Finding the share of Ni replaced by Cu at which Ni (hcp) reaches a target distance to the site's neighbours

The question is at which share of Ni replaced by Cu the distance to the site's neighbours of Ni (hcp) reaches 2.4826 Å, within 0.0008 Å. This can be answered with calculations using PET-OMat-S in UPET 0.3.1. Runs can be set up at 0, 2.78, 4.17 and 6.25 %, but not at any setting other than these.

The first calculation is at 2.78 % and yields 2.4955 Å. This is too high. One run does not show which direction to move in, so the second run is at 4.17 %, giving 2.4967 Å. The direction was wrong. Going the other way, to 0 %, the result is 2.4822 Å. That counts as a match for the target, and the search is finished after three runs.